Goal: among 11 crystals of three elements, find one whose volume per atom is 31.89 Å³ within 0.70 Å³. Calculations use PET-OMat-S+D3(BJ) in UPET 0.3.1, one crystal at a time. Known values of the mean atomic mass for the candidates:

| candidate | mean atomic mass (u) |
|---|---|
| Zn4Se3S (P-43m) | 66.31 |
| RbMgF3 (cubic perovskite) | 33.35 |
| Al2AsP (Pmn2_1) | 39.96 |
| Bi3SbTe6 (Pm) | 151.43 |
| BeCd3Se4 (P-43m) | 82.77 |
| HgSnSe2 (Cm) | 119.31 |
| Na4SeS5 (Cm) | 33.12 |
| BaNa4N2 (I4_1/amd) | 36.76 |
| Sc3AlN4 (Amm2) | 27.23 |
| SrSnO3 (Pnma) | 50.87 |
| MoTeS (P-3m1) | 85.20 |

Earlier results show a trend for crystals of three elements. A higher mean atomic mass usually comes with a larger volume per atom. We choose candidates with this in mind.

We calculate SrSnO3 first and get 13.51 Å³. That falls short. A higher mean atomic mass should help, so we take Bi3SbTe6 with 151.43 u. It yields 33.37 Å³. Above target. MoTeS has a lower mean atomic mass, 85.20 u, and gives 20.66 Å³. This is too low, so we pick a crystal with a higher mean atomic mass: HgSnSe2, at 119.31 u. It gives 26.70 Å³. Summary: no hit. Expected mean atomic mass: between 119.31 u and 151.43 u, based on the results and the search rule. Untried candidates in that range: none. Closest result: Bi3SbTe6, with 33.37 Å³.